**Search over biaxial strain in the (110) plane for the volume per atom of ZrSiO4 (F-43m)**

The question was at which biaxial strain in the (110) plane the volume per atom of ZrSiO4 (F-43m) reached 23.292 Å³, within 0.020 Å³. It was answered with r2SCAN calculations in the unnamed code. Runs were available for -1.5, -1, -0.5 and 0 %, and only for these.

Starting at -0.5 %, the calculation returned 23.246 Å³.

The result up to this point was too low, and stretching a crystal usually gives it more volume. The search accordingly moved to 0 %, where the value was 23.326 Å³.

For the target of 23.292 Å³, the search stopped at the neighbouring settings -0.5 % and 0 %, whose results lay on opposite sides of it and outside the tolerance. Of these, 0 % came closer, with 23.326 Å³. A straight-line estimate between the two gave about -0.21 %.